The question is which pressure brings the lattice parameter a of CuHgAs (P4/nmm) to 3.9079 Å within 0.0040 Å. I calculate this with PBE in Quantum ESPRESSO. Only the settings 0, 1.5, 3 and 6 GPa can be calculated here.

My first run is at 0 GPa and yields 3.9347 Å.

So far the result is too high, and pressure usually shortens the lattice parameters. I therefore tried 1.5 GPa next and got 3.9093 Å. That is close enough to the target of 3.9079 Å, and the search ends here.